# How to screen crystals of space group I4/m for a target density

In this example, the question is which of 11 crystals of space group I4/m has a density of 6.9 g/cm³, within 0.2 g/cm³. We calculate the density for one candidate at a time, using SevenNet-0 in SevenNet. Before starting, here is the mean atomic mass of each candidate, which is already known.

| candidate | mean atomic mass (u) |
|---|---|
| Ca2TiSnO6 | 34.27 |
| HfTiCd2O6 | 54.72 |
| Ca2ScVO6 | 27.20 |
| TiRuPb2O6 | 65.93 |
| Ta4N5 | 88.20 |
| Sr2ZrSnO6 | 48.12 |
| Na4TaO4 | 37.43 |
| TaSn2SbO6 | 63.61 |
| La2AlRuO6 | 50.19 |
| Lu2AlFeO6 | 52.88 |
| Sr2NiTeO6 | 45.75 |

Here a trend helps: among crystals of space group I4/m, a higher mean atomic mass mostly goes with a higher density, according to earlier results. This guides which candidate to try next.

As a first try, TiRuPb2O6 gives 8.7 g/cm³. That is too high, so next is a crystal with a lower mean atomic mass: HfTiCd2O6, at 54.72 u. It gives 7.4 g/cm³. A straight line through the last two results puts the target at a mean atomic mass of about 50.41 u. Among the crystals left, La2AlRuO6 comes nearest (50.19 u), and it gives 7.0 g/cm³. Here we have found the crystal we wanted, after three runs.